Tuning WMo3 (C2/m) to a target mean nearest-neighbour distance by way of the biaxial strain in the (010) plane

For WMo3 (C2/m), the biaxial strain in the (010) plane is varied until the mean nearest-neighbour distance is 2.690 Å within 0.002 Å. Each run is a PBEsol calculation in VASP 6.6.1. Calculations are available at -1.5, -1, -0.5 and 0 % and at no other settings.

Run one is at -1.5 % and gives 2.675 Å. Next run: -0.5 %, chosen because the value is too low and stretching a crystal usually moves its atoms apart. It gives 2.703 Å. Following a straight line through the last two runs, about -0.96 % should hit the target. At -1 %, the nearest setting available, the result is 2.689 Å. Target reached within the tolerance after three runs, so no further runs are needed.